## The biaxial strain in the (100) plane at which Ti2VCrC4 (C2/m) reaches the wanted in-plane stress

The question was which biaxial strain in the (100) plane brings the in-plane stress of Ti2VCrC4 (C2/m) to -4.97 GPa, give or take 1.00 GPa. I answered it with PBEsol runs in VASP. The calculations can only be done at -1.6, -0.8, +0.8 and +1.6 %, so those are the values to pick from.

First I tried -1.6 %. The result was -10.50 GPa. The value is too low. From physics, more stretching needs more tensile stress. So the next run uses +0.8 %. The result is 4.77 GPa. Drawing a straight line through the last two points gives about -0.73 %. The closest I could run was -0.8 %, which gave -5.08 GPa. So -0.8 % does it, with -5.08 GPa. In total I needed three runs.